Reaching a target maximum zone-centre vibration frequency in AlN (rock salt) by varying the share of Al replaced by Ga

Which share of Al replaced by Ga gives AlN (rock salt) a maximum zone-centre vibration frequency of 717 cm⁻¹, within 7 cm⁻¹? We find out by calculation with PBEsol in VASP. Runs are available only at 0, 25, 50, 75 and 100 %.

At 100 %, the first run yields 567 cm⁻¹. The first run used an extreme setting. Its value is too low. Only settings on one side remain. The next run uses 75 %. It gives 603 cm⁻¹. The last step went the right way but not far enough. So the next run is at 50 %, further on. It gives 641 cm⁻¹.

The last step helped but fell short. Going on to 25 % gives 676 cm⁻¹. Right direction, not yet far enough. The run at 0 % yields 713 cm⁻¹. This falls within the tolerance. No further runs are needed.